The question here is which biaxial strain in its plane gives ZrHfSe2S2 (single layer) a band gap of 0.97 eV, within 0.02 eV. It is answered by a series of WC calculations in FLEUR. Before these calculations, the structures had been relaxed with PBE. Calculations are available only at the settings 0, +1, +2 and +3 %.

A first calculation at 0 % gives a value of 0.65 eV. The result of the first run, made at an end of the range, is too low. Only settings on one side are left, and +2 % comes next, giving 0.88 eV. A straight line through the last two runs reaches the target at about +2.8 %. The nearest available setting is +3 %, which gives 0.98 eV. That result is within the tolerance, and the search is complete after three runs.

Each run mentioned above appears in the table below, listed in the order of its calculation.

```
strain (%)  band gap (eV)
0                    0.65
2                    0.88
3                    0.98
```